Which biaxial strain in the (001) plane puts the volume per atom of Cd2TeSe (P-4m2) at 32.590 Å³, within 0.030 Å³? Calculations with CHGNet 0.3.0 in the chgnet package settle it. Runs are only available at -4.5, -3, -1.5 and 0 %.

The first run, at -4.5 %, gives 32.388 Å³. So far the result is too low. Because stretching a crystal usually gives it more volume, the setting moves to -1.5 %, which gives 32.777 Å³.

A linear estimate from the last two runs points to about -2.9 %, so I ran the nearest setting, -3 %: 32.586 Å³. That meets the target of 32.590 Å³ within the tolerance, so no further runs are needed.